Using PET-OMat-S in UPET, I search for the biaxial strain in the (001) plane at which the isotopically pure lattice thermal conductivity at 300 K of Si (diamond) equals 155.88 W/(m K), within 0.10 W/(m K). The settings at which I am able to carry out runs are -1, -0.5, 0, +0.5 and +1 %.

I begin at 0 %, which gives 155.60 W/(m K). This falls short of the target. To learn which way the value moves, I need a second run, and at -0.5 % I get 155.93 W/(m K). This is within the tolerance, so the search ends here. Between the runs, an interpolation places exactly 155.88 W/(m K) at roughly -0.424 %.